The question here is at which biaxial strain in the (10-10) plane the mean nearest-neighbour distance of LaZnNi2 (P6_3/mmc) reaches 2.671 Å, within 0.002 Å. We'll answer it with PBE calculations in VASP 6.6.1. We can only run it at -1.5, 0, +1.5 and +3 %, so those are the settings to pick from.

Starting at 0 %, we get 2.651 Å.

So far the result is too low. The physics helps here: stretching a crystal usually moves its atoms apart. Following that, we pick +3 %, which comes out at 2.670 Å. This result meets the target within the tolerance, and with two runs made, we're finished.